Task: find, among 9 crystals that contain thallium, a crystal whose density is 10.052 g/cm³ (tolerance 0.200 g/cm³). Method: SCAN, program: VASP 6.6.1, one candidate per run. For each candidate, the mean atomic mass is already available:

```
candidate,structure,mean atomic mass (u)
TlCl,rock salt,119.91
InTlBi2,P4/mmm,184.29
GaTlBi2,P4/mmm,173.02
TlPb,R-3m,205.79
GaTlSb2,P4/mmm,129.41
TlReS4,I4_1/amd,86.47
TlAuBi2,P4/mmm,204.83
LiTlO2,I4_1/amd,60.83
AlTlBi2,P4/mmm,162.33
```

Earlier results for crystals that contain thallium show that those with a higher mean atomic mass mostly have a higher density. This guides the choice of the next candidate.

First candidate: TlCl, with 6.097 g/cm³.

Since the value is below the target, we move to a higher mean atomic mass and take TlAuBi2, whose mean atomic mass is 204.83 u. The result is 12.637 g/cm³.

Fitting a straight line to the last two results gives a mean atomic mass of roughly 171.26 u. Of those left, GaTlBi2 (173.02 u) is nearest, and its value is 9.966 g/cm³.

This crystal meets the target 10.052 g/cm³ within the tolerance, so it is the one sought. The search ends after three runs.